Which share of Si replaced by Sn brings the bulk modulus of Si (diamond) to 85.3 GPa, give or take 2.0 GPa? The answer comes from PET-MAD-S 1.6 calculations in UPET 0.3.1. At present, the runs are limited to 0, 37.5, 50, 75 and 100 %.

The first run, at 100 %, gives 38.1 GPa.

With the first run at an extreme setting and a result below the target, there is no room to go further out. The search continues with 75 % and obtains 47.0 GPa.

The change went the right way and fell short, so the search continues to 37.5 %, where the result is 64.7 GPa.

Since the direction was right but the step too small, 0 % comes next, with 86.7 GPa.

That result is close enough to 85.3 GPa, and the search stops after four runs.